Target: a density of 7.38 g/cm³, within 0.30 g/cm³. Candidates: 10 crystals with the Heusler structure that contain lead. Method: PBEsol in GPAW 26.7.0, one calculation at a time.

Candidates and their known mean atomic mass:

| candidate | mean atomic mass (u) |
|---|---|
| Li2InPb | 84.0 |
| Li2MgPb | 61.3 |
| Ni2RuPb | 106.4 |
| NaLi2Pb | 61.0 |
| FeRu2Pb | 116.3 |
| Ni2AuPb | 130.4 |
| LiRuPb2 | 130.6 |
| VCo2Pb | 94.0 |
| NiCu2Pb | 98.2 |
| MnCo2Pb | 95.0 |

Earlier results for crystals with the Heusler structure that contain lead show a trend. Those with a higher mean atomic mass mostly have a higher density. This guides the choice. For MnCo2Pb, the first candidate, the calculation gives 11.63 g/cm³. The result is above the target. So the next pick is Li2MgPb, with a lower mean atomic mass of 61.3 u. It gives 5.33 g/cm³. The value falls short. The choice moves to a higher mean atomic mass: Li2InPb, at 84.0 u. It gives 6.93 g/cm³. By a linear estimate the target lies at a mean atomic mass near 90.4 u. Among those left, VCo2Pb is closest (94.0 u). Its result: 11.34 g/cm³. The search ends without a match. The results so far and the search rule place the wanted mean atomic mass between 84.0 u and 94.0 u. No untried candidate has a mean atomic mass in that range. The closest result was that of Li2InPb, at 6.93 g/cm³.